Candidates: 12 films that contain tin. Target work function 3.91 eV ± 0.03 eV. One calculation per candidate, PBE, the unnamed code.

Known values of mean nearest-neighbour distance from previous calculations, per candidate:

| candidate | crystal structure | film | mean nearest-neighbour distance (Å) |
|---|---|---|---|
| Cd2Ni3Sn2(110) | C2/m | 8.0 Å | 2.5278 |
| Ga4AuPtSn4(010) | – | 12 Å, Ga at the surface | 2.7401 |
| InSn(010) | Cmme | 6.9 Å | 3.2565 |
| CuAuSn4Bi4(100) | C2 | 6.6 Å | 2.7248 |
| Sr2SnBiP2(110) | P4mm | 9.4 Å | 2.6977 |
| Si3Ge4Sn2C(010) | Cm | 5.8 Å | 2.2780 |
| Sn3PbO8(010) | Cmmm | 3.5 Å | 2.0545 |
| Sn4As3(10-11) | R-3m | 3.6 Å | 2.6968 |
| Si3GeSn2C4(11-20) | P3m1 | 5.2 Å | 1.9564 |
| Si4Ge2SnC3(11-20) | R3m | 5.3 Å | 2.0246 |
| ZrPtSn(110) | half-Heusler | 11.3 Å | 2.7157 |
| ScAuSn(110) | half-Heusler | 11.5 Å | 2.7812 |

The choice of candidates relies on earlier results for films that contain tin, in which a larger mean nearest-neighbour distance has mostly come with a smaller work function.

First candidate: Si3Ge4Sn2C(010). Work function: 4.44 eV. Too high, so the search moves to a larger mean nearest-neighbour distance. Cd2Ni3Sn2(110), with 2.5278 Å, gives 4.05 eV. Estimate by straight line: mean nearest-neighbour distance ≈ 2.6175 Å. Next Sn4As3(10-11) (2.6968 Å): 4.39 eV. Away from the target with Sn4As3(10-11), contrary to what mean nearest-neighbour distance suggested. Continuing the search. Since the result is too high, ScAuSn(110) is chosen next for its larger mean nearest-neighbour distance of 2.7812 Å, and it gives 4.13 eV. Above target. The next candidate, InSn(010), has a larger mean nearest-neighbour distance of 3.2565 Å and returns 3.92 eV. This is the crystal sought. Search closed.